To find the pressure at which the change in volume per atom of WMoSe2S2 (P3m1) is −2.955 %, within 0.100 %, I ran a series of calculations with PET-MAD-S 1.6+D3(BJ) in UPET. Runs are possible only at 0.5, 1, 1.5 and 2 GPa, so that is the set of settings to choose from.

I started at 1 GPa and got −2.080 %. The value was too high. A single run says nothing about the direction, so the second run went to 2 GPa, where the result was −4.021 %.

The last two runs, joined by a straight line, point to about 1.45 GPa. I ran the nearest setting available, 1.5 GPa, which came out at −3.006 %. Since this lies within the tolerance, the search was complete after three runs.